Which of 14 films with (11-20) faces that contain nitrogen has a minimum direct gap of 1.62 eV, to within 0.06 eV, is determined by calculating one candidate after another with PBEsol in Quantum ESPRESSO 7.5.

For each candidate, the mean nearest-neighbour distance has been obtained in earlier calculations. These values are collected in the table below.

| candidate | crystal structure | film | mean nearest-neighbour distance (Å) |
|---|---|---|---|
| Ca2IN(11-20) | R-3m | 5.6 Å | 2.5211 |
| Al3In2B5N10(11-20) | – | 7 Å, In at the surface | 1.6154 |
| MgSiN2(11-20) | R3m | 9.2 Å | 1.7694 |
| AlGaAsN(11-20) | R3m | 7.0 Å | 2.0218 |
| ScAlN2(11-20) | P3m1 | 8.3 Å | 1.9011 |
| AlBN2(11-20) | P3m1 | 5.7 Å | 1.5467 |
| AlBPN(11-20) | P3m1 | 9.5 Å | 1.7141 |
| YAlN2(11-20) | P3m1 | 8.6 Å | 1.9797 |
| YAl2InN4(11-20) | R3m | 4.7 Å | 1.9257 |
| Al3Ga2B5N10(11-20) | – | 7 Å, Ga at the surface | 1.5934 |
| AlIn3N4(11-20) | P3m1 | 8.6 Å | 2.0114 |
| ScGaN2(11-20) | R3m | 6.6 Å | 1.9322 |
| BN(11-20) | wurtzite | 3.8 Å | 1.4583 |
| Ga2AsN(11-20) | P3m1 | 3.6 Å | 1.9820 |

Earlier results for films with (11-20) faces that contain nitrogen show that those with a larger mean nearest-neighbour distance mostly have a smaller minimum direct gap. This was used to guide the choice of candidates. The calculation for Al3Ga2B5N10(11-20), chosen as the first candidate, gives 2.08 eV. A crystal with a larger mean nearest-neighbour distance is required because the result lies above the target. AlBPN(11-20), with a mean nearest-neighbour distance of 1.7141 Å, is calculated next and gives 1.56 eV. As this value lies within the tolerance of the target, the search among the crystals was concluded with this candidate.